### A target band gap among crystals that contain aluminium

The search covers 9 crystals that contain aluminium. For each candidate, GPAW calculates the band gap with HSE06@PBE. The target is 1.43 eV, with a tolerance of 0.10 eV. Structure relaxation was done in a separate step with r2SCAN. Each candidate's mean atomic mass is available before the search starts. The values are as follows.

```
candidate            mean atomic mass (u)
Al4SbAs3 (Amm2)                      56.8
RbAlSiO4 (P6_3)                      29.2
AlIn3N4 (Pc)                         53.4
CsRbAl2Cl6 (F-43m)                   48.5
Al2SbP (P3m1)                        51.7
MgAl2Ga2CdO8 (Imm2)                  32.7
LaAl2BiO6 (P4/nbm)                   49.8
Al8Sb6AsP (Amm2)                     65.8
InAlN2 (Cm)                          42.5
```

Among crystals that contain aluminium, a higher mean atomic mass mostly goes with a smaller band gap. The search uses this to choose the next candidate.

The first calculation is for CsRbAl2Cl6. The band gap is 2.86 eV.

The target is lower than this result. The next choice is Al4SbAs3, whose mean atomic mass is higher, at 56.8 u. It gives 1.39 eV.

Its result matches the target of 1.43 eV within the tolerance. This crystal is the one sought.